Task: among 11 crystals that contain titanium, find one with a formation energy of -0.442 eV/atom, within 0.100 eV/atom. Each candidate is calculated in turn with r2SCAN in GPAW 26.7.0.

The mean nearest-neighbour distance of every candidate is known from earlier calculations. Here they are.

| candidate | structure | mean nearest-neighbour distance (Å) |
|---|---|---|
| ZrTiCN | R3m | 2.2133 |
| HfTi2MoSi4 | Pmm2 | 2.5690 |
| BaTiO3 | R3m | 2.0587 |
| TiNbCo4 | F-43m | 2.5163 |
| Ti4W2CN | P-3m1 | 2.2886 |
| TiTaCu6 | Pmm2 | 2.5301 |
| ZrTi3S8 | C222 | 2.4152 |
| Hf2TiMoN4 | P4mm | 2.1175 |
| Ti2TaWN2 | P4mm | 2.1723 |
| TiAl | P4/mmm | 2.8161 |
| HfTiPb2O6 | Fm-3m | 2.1517 |

For crystals that contain titanium, those with a larger mean nearest-neighbour distance mostly have a higher formation energy. This guides the choice. Ti4W2CN is calculated first. Its formation energy is -0.656 eV/atom. The result is below the target. We pick a crystal with a larger mean nearest-neighbour distance. This is ZrTi3S8, at 2.4152 Å. It gives -1.446 eV/atom. This is further from the target, not closer. So the mean nearest-neighbour distance is not the only factor. We go on with the search after ZrTi3S8. To bring the value up, a crystal with a larger mean nearest-neighbour distance is chosen: HfTi2MoSi4, at 2.5690 Å. It gives -0.382 eV/atom. This crystal fits. The search stops here.